To find which of 9 crystals of space group R-3m that contain boron came to a Young's modulus of 562.43 GPa, within 6.00 GPa, candidates were calculated singly in GPAW 26.7.0 with PBEsol.

The formation energy of each candidate, known from earlier calculations, was as follows.

| candidate | formation energy (eV/atom) |
|---|---|
| TaW2B6 | −0.341 |
| ScTi2B6 | −1.037 |
| Lu2HfB6 | −0.857 |
| Sc2TiB6 | −0.956 |
| Y2HfB6 | −0.754 |
| Mg2HfB6 | −0.378 |
| Ta2WB6 | −0.516 |
| MgHf2B6 | −0.703 |
| LuHf2B6 | −0.980 |

In earlier results for crystals of space group R-3m that contain boron, those with a higher formation energy tended to have a lower Young's modulus. Candidates were chosen with this in mind.

The search began with Ta2WB6, which gave 466.48 GPa.

The value lay below the target, so Sc2TiB6, with a lower formation energy (−0.956 eV/atom), followed. It gave 506.58 GPa.

A candidate with a lower formation energy was needed because the result was too low. ScTi2B6, with −1.037 eV/atom, gave 562.90 GPa.

This was the crystal sought, and the search ended after three runs.